### Reaching a target density in AlB2N3 (Cmc2_1) by varying the biaxial strain in the (010) plane

Which biaxial strain in the (010) plane gives AlB2N3 (Cmc2_1) a density of 3.45 g/cm³, within 0.01 g/cm³? We find out by calculation with MACE-MPA-0 in MACE 0.3.16. Only the settings -1.6, -0.8, 0, +0.8 and +1.6 % are open to us.

The starting point is +0.8 %. There the value is 3.37 g/cm³. At this point the value is too low. A known fact helps here: stretching a crystal usually lowers its density. It points the search toward 0 %. The value for 0 % is 3.41 g/cm³.

Fitting a straight line to the last two runs gives about −0.80 %. So the next run is at −0.8 %. It gives 3.45 g/cm³. The target was 3.45 g/cm³. This result lies within the tolerance, so we stop after three runs.